Goal: the biaxial strain in the (001) plane that brings the volume per atom of Hf2Au (I4/mmm) to 19.93 Å³, within 0.01 Å³. Each run is a calculation with PET-OMAD-S in UPET. The calculations can be set up at 0, +0.8, +1.6 and +2.4 %, and at no other settings.

I start at 0 %, which gives 19.84 Å³. The value so far is too low. Since stretching a crystal usually gives it more volume, the next run moves to +0.8 %, which gives 19.91 Å³. Closer, but not there yet. I continue to +2.4 % and get 20.01 Å³. Between +0.8 % and +2.4 % the value passes the target, so +1.6 % is next. It gives 19.96 Å³. Result: no suitable setting. +0.8 % and +1.6 % are adjacent, and the target of 19.93 Å³ falls between their values, though neither is within the tolerance. Of the two, +0.8 % is closer, giving 19.91 Å³. Linear interpolation suggests the target would be met at about +1.12 %.